At what strain along [111] under uniaxial stress does AlN (zinc blende) reach a minimum direct gap of 4.07 eV, to within 0.01 eV? Calculations with PBEsol in VASP can settle this. For this one, runs can be done at 0, +0.8, +1.6 and +2.4 % and nowhere in between.

A first calculation at +2.4 % comes out at 3.83 eV. The first run already used the setting at the end of the range, and the value came out too low. That leaves only the settings on one side to try, so the next run was +1.6 %. It gave 3.91 eV. A straight line through the last two runs reaches the target at about 0.00 %. The nearest available setting is 0 %, which gives 4.08 eV. The result is within the tolerance around the target, which ends the search after three runs.